Biaxial strain in the (001) plane needed for a given volume per atom in Ta3Nb3C2N4 (Cm)

Ta3Nb3C2N4 (Cm): the biaxial strain in the (001) plane that gives a volume per atom of 10.72 Å³ within 0.02 Å³ is sought. Each run uses PBEsol in the unnamed code. The grid of settings is fixed at -1, 0, +1 and +2 %, so every run has to use one of these.

Run 1: 0 %, result 10.59 Å³.

As stretching a crystal usually gives it more volume, a value that is too low calls for a step toward +1 %. That run gives 10.72 Å³. This result is close enough to 10.72 Å³, and the search ends.